# TiV4Si3 (I4/mcm): the biaxial strain in the (001) plane required for a prescribed volume per atom

We sought the biaxial strain in the (001) plane at which the volume per atom of TiV4Si3 (I4/mcm) reaches 12.48 Å³, within 0.04 Å³, using LDA calculations in CP2K 2026.2. Runs can be carried out only at -2.4, -1.2, 0, +1.2 and +2.4 %, with no intermediate settings.

We began at 0 %, which yields 12.70 Å³. With the current value too high, the choice of the next setting follows from the fact that stretching a crystal usually gives it more volume. Accordingly, −1.2 % is calculated next and yields 12.50 Å³. This agrees with the target of 12.48 Å³ within the tolerance, and the search therefore ends here.